## Finding the pressure at which TaNb2N3 (Immm) reaches a target lattice parameter a

The task is to find the pressure at which TaNb2N3 (Immm) has a lattice parameter a of 3.0850 Å, to within 0.0009 Å. Calculations with PBEsol, performed in SIESTA 5.4.2, provide the answer. Calculations can be carried out only at the following settings: 0, 2, 4 and 6 GPa.

The run at 0 GPa serves as a starting point and gives 3.1024 Å. It is known that pressure usually shortens the lattice parameters. With the present value too high, the search therefore continues with 4 GPa, and the result is 3.0911 Å. According to a straight line through the last two points, the target lies at roughly 6.2 GPa. At 6 GPa, the nearest available setting, the value is 3.0851 Å. With this value the target of 3.0850 Å is met within the tolerance, and the search is finished.